**Finding the biaxial strain in the (11-20) plane at which Al2GaIn3N6 (P3m1) reaches the wanted volume per atom**

Goal: the biaxial strain in the (11-20) plane at which the volume per atom of Al2GaIn3N6 (P3m1) reaches 13.28 Å³, within 0.04 Å³. Calculations with PBEsol in VASP answer this. At present, runs can be done only at -2.4, -1.2, 0, +1.2 and +2.4 %.

Starting at +2.4 % gives 13.48 Å³. So far the result is too high, and stretching a crystal usually gives it more volume. The search therefore moves to +1.2 %, giving 13.27 Å³. The result meets the target of 13.28 Å³ within tolerance, and the search is complete. An interpolation between the runs gives about +1.26 % for exactly 13.28 Å³.